For Ti2N2O (Cmc2_1), which biaxial strain in the (100) plane gives an effective electron mass of 1.17 mₑ, within 0.01 mₑ? We answer this with calculations in SIESTA, using PBEsol. Runs are possible at -3, -2, -1 and 0 % and at no other settings.

The first run, at 0 %, gives 0.95 mₑ. With the first run already at an end of the range and its value too low, there was just one direction left to go. Moving that way to -1 % gave 0.98 mₑ. That was a move in the right direction, though not a large enough one. Going further, to -2 %, gives 1.04 mₑ. The direction was right, but the step fell short, so we continue to -3 %. The result is 1.17 mₑ. That is close enough to the target to count, and the search ends here.